**Finding a crystal with a chosen maximum zone-centre phonon frequency without LO shift among crystals that contain oxygen**

The goal is to find which of 14 crystals that contain oxygen has a maximum zone-centre phonon frequency without LO shift of 296.0 cm⁻¹, within 40.0 cm⁻¹. The maximum zone-centre phonon frequency without LO shift is calculated with PBE in VASP 6.6.1, one candidate at a time. Earlier calculations provide the mean nearest-neighbour distance of all candidates. These values are listed below.

| candidate | structure | mean nearest-neighbour distance (Å) |
|---|---|---|
| KIO3 | R3m | 2.057 |
| Mg3CuO4 | Pm-3m | 2.122 |
| Mg2ScTaO6 | Fm-3m | 2.145 |
| ZnCO3 | R-3c | 1.468 |
| Mg4ZnO5 | I4/mmm | 2.121 |
| MgO | Pm-3n | 1.989 |
| SiO2 | P2_13 | 1.620 |
| LaAgSO | P3m1 | 2.423 |
| SiO2 | R32 | 1.629 |
| Li2GeO3 | Cmc2_1 | 1.825 |
| RbNa3O2 | P6/mmm | 2.579 |
| Sc2GaInO6 | P-3m1 | 2.086 |
| Sr4N2O | I4/mmm | 2.410 |
| AlGaO3 | R3c | 1.901 |

We use a trend to guide the search. For crystals that contain oxygen, earlier results link a larger mean nearest-neighbour distance to a lower maximum zone-centre phonon frequency without LO shift in most cases.

The first candidate is MgO. Its maximum zone-centre phonon frequency without LO shift comes out as 671.3 cm⁻¹. The value lies above the target. A crystal with a larger mean nearest-neighbour distance is therefore next. This is Sr4N2O, at 2.410 Å. The result is 420.7 cm⁻¹. The last result is above the target. So I looked for a larger mean nearest-neighbour distance. RbNa3O2 has a mean nearest-neighbour distance of 2.579 Å and gives 278.2 cm⁻¹. This crystal meets the target. No further candidates need to be checked.